Aim: find the biaxial strain in the (001) plane at which Al4AsP3 (I-42m) has an in-plane stress of -1.4 GPa, within 0.1 GPa. The runs use rSCAN in GPAW. Worth bearing in mind that runs are limited to -1, -0.5, +0.5 and +1 %.

The first run, at +0.5 %, gives 0.7 GPa. Current result too high. Physically, more stretching needs more tensile stress. That points towards -0.5 %, which returns -0.7 GPa.

On a straight line through the last two results, the target would lie at about -1.00 %. The nearest setting to hand is -1 %. It gives -1.4 GPa. That is near enough to -1.4 GPa. Search finished after three runs.